The aim is to find the share of Al replaced by Ga at which Al3InO6 (R3) has a density of 5.1 g/cm³, within 0.1 g/cm³. Method: PBEsol in Quantum ESPRESSO 7.5. Runs are possible only at the following settings: 0, 33.3, 66.7 and 100 %.

The search starts at 100 %, with a result of 6.7 g/cm³.

Starting at the extreme setting left a value that is too high. Every remaining setting lies on one side. The next run uses 66.7 % and gives 6.2 g/cm³.

The step helped but not enough. Going further, to 33.3 %, gives 5.7 g/cm³.

Still short of the target after a step in the right direction. At 0 % the result is 5.1 g/cm³.

That result is close enough to 5.1 g/cm³. The search stops after four runs.